The mean nearest-neighbour distance of Ta2W3 (Fmmm) is to be brought to 2.7700 Å, within 0.0008 Å, by varying the strain along [100] under uniaxial stress. Each run is a PET-OMat-S calculation in UPET 0.3.1. Runs are possible only at the following settings: -2, -1, 0, +1 and +2 %.

A first run at 0 % yields 2.7622 Å. So far the value is too low, and stretching a crystal usually moves its atoms apart. Hence the next run uses +1 %. Result: 2.7661 Å. Drawing a straight line through the last two results puts the target near +2.0 %. The run at +2 %, the nearest setting, gives 2.7702 Å. The target 2.7700 Å is met within the tolerance, and the search ends.